**Control of the minimum direct gap of Ba2SrTi3O9 (Amm2) by the biaxial strain in the (010) plane**

Using PBEsol in VASP, we determine the biaxial strain in the (010) plane at which Ba2SrTi3O9 (Amm2) attains a minimum direct gap of 2.178 eV, to within 0.020 eV. We compute this quantity only at -4.5, -3, -1.5 and 0 %.

The search begins at −4.5 %, which yields 2.028 eV.

The search starts at one end of the range, where the value turns out too low. The remaining settings all lie on one side, and the run with −3 % returns 2.175 eV.

This result lies within the tolerance, and the search ends.